The search covers 10 crystals of space group P4/mmm that contain sulfur, of which one with a volume per atom of 28.43 Å³, to within 0.70 Å³, is required. Each candidate is calculated individually with r2SCAN in the unnamed plane-wave code.

The mean atomic mass of each candidate, already known, is listed in the following table.

```
candidate	mean atomic mass (u)
Mg2SO	24.17
Ba2SeS	96.42
BaCaS2	60.38
RbZn4S3	55.40
Ba2TeS	108.58
HgS3	74.19
CdS	72.23
Sr2TeS	83.72
KScS2	37.04
Ba2SO	80.68
```

The choice is guided by a trend in earlier results for crystals of space group P4/mmm that contain sulfur: those with a higher mean atomic mass mostly show a larger volume per atom.

The search begins with Ba2SeS, whose volume per atom is calculated to be 34.97 Å³. Being too high, this value points to a crystal with a lower mean atomic mass. HgS3, with 74.19 u, is calculated next and gives 18.42 Å³. A straight line through the preceding two results meets the target at a mean atomic mass of approximately 87.64 u. The candidate closest to this is Sr2TeS, with 83.72 u, and it yields 32.95 Å³. A linear estimate from the last two results suggests a mean atomic mass of roughly 80.76 u. Among the candidates left, Ba2SO (80.68 u) is nearest, and its calculation yields 28.00 Å³. This crystal thus satisfies the criterion, and the search ends here.